The task: find the biaxial strain in the (111) plane at which CsPbBr3 (cubic perovskite) has a density of 4.690 g/cm³, within 0.007 g/cm³. We calculate with PBEsol in GPAW. Runs are available at -1.5, 0, +1.5 and +3 % and at no other setting, so the answer must be one of these.

A first calculation at 0 % gives 4.778 g/cm³. The value so far is too high. Since stretching a crystal usually lowers its density, we move to +3 %, which gives 4.691 g/cm³. This result meets the target within the tolerance, and the search ends.